Finding the right biaxial strain in the (100) plane for a chosen band gap in MgCd2Te2S (Imm2)

The aim is to find the biaxial strain in the (100) plane that gives MgCd2Te2S (Imm2) a band gap of 0.636 eV, within 0.020 eV. This is worked out with a series of calculations using PBE in Quantum ESPRESSO. The possible settings are 0, +1, +2 and +3 %. Runs at other values are not an option.

At +3 %, the first calculation comes out at 0.525 eV. The opening run sat at one end of the range of settings, and its value was too low. With only one direction left to explore, we move to +2 %, which produces 0.637 eV. That is close enough, and the search ends.